At which biaxial strain in the (001) plane does the density of CoPtW2P2 (Pmn2_1) reach 14.42 g/cm³, within 0.01 g/cm³? PET-MAD-S 1.6 calculations in UPET answer this. The entries for this crystal cover -1.5, -1, -0.5 and 0 % and no other settings.

Starting at −1.5 %, the run gives 14.50 g/cm³. The current result is too high, and stretching a crystal usually lowers its density. The search therefore moves to −1 %. This gives 14.42 g/cm³. This satisfies the tolerance. No more settings are tried.